### Picking one crystal from crystals that contain palladium by its density

Among 9 crystals that contain palladium, one with a density of 7.0 g/cm³, within 0.1 g/cm³, is sought. Each candidate gets its own PBE calculation in CP2K.

Known mean atomic mass of each candidate:

| candidate | structure | mean atomic mass (u) |
|---|---|---|
| Fe3Pd | Cu3Au type | 68 |
| La2Pd3IrSi4 | P4mm | 90 |
| CoPdSi2Ge2 | R-3m | 61 |
| Ag2PdH4 | I4/mmm | 47 |
| Cu2AuPdSn4 | P2/m | 113 |
| CoPdRu2Si8 | R-3m | 49 |
| NiPd2RuSi4 | Pm | 61 |
| PdF2 | rutile | 48 |
| VCo2PdSi2 | P2_1/m | 55 |

In crystals that contain palladium, mean atomic mass is a useful guide, since earlier results mostly pair a higher mean atomic mass with a higher density.

The first candidate is Fe3Pd. Its density comes out as 8.7 g/cm³.

Since the value is too high, Ag2PdH4 is tried next for its lower mean atomic mass of 47 u. It gives 7.0 g/cm³.

The search ends here, with this crystal as the answer.